The aim is to determine at which share of S replaced by O the longitudinal speed of sound of CaS (rock salt) reaches 7.393 km/s, within 0.060 km/s. This is addressed with calculations at the PET-OMAD-S level in UPET. Calculations are available only at 0, 25, 75 and 100 %.

The first run, at 25 %, gives 6.797 km/s.

The value is too low, and one run alone does not indicate the direction of change. A second run at 75 % is therefore made, giving 7.409 km/s.

The result meets the target of 7.393 km/s within the tolerance, so the search stops after two runs.